# Screening crystals that contain oxygen for a target minimum direct gap

We look among 8 crystals that contain oxygen for one with a minimum direct gap of 4.006 eV, within 0.100 eV. Each candidate is calculated separately with PBE in GPAW. The table below lists the formation energy for each candidate, taken from earlier calculations.

| candidate | structure | formation energy (eV/atom) |
|---|---|---|
| LaLuAl2O6 | P-3m1 | -3.074 |
| Sc2SO2 | I4/mmm | -2.887 |
| YNbO4 | Imm2 | -3.080 |
| Fe2SnPbO6 | R3 | -1.242 |
| Al4As3PO16 | I-4 | -2.076 |
| HfSiO4 | P2_1 | -2.920 |
| Mg2CdSnO4 | P4mm | -1.592 |
| Zn2GeO3 | P3m1 | -1.129 |

In earlier work on crystals that contain oxygen, crystals with a higher formation energy mostly had a smaller minimum direct gap. We rely on this trend, within crystals that contain oxygen, to pick the next candidate.

Our first candidate, Zn2GeO3, gives 1.007 eV. With the value too low, the next choice is Sc2SO2, which has a lower formation energy of -2.887 eV/atom and gives 2.303 eV. The result is below target, so YNbO4, with a lower formation energy of -3.080 eV/atom, is next. It gives 3.963 eV. We have found the crystal we were looking for, after three runs.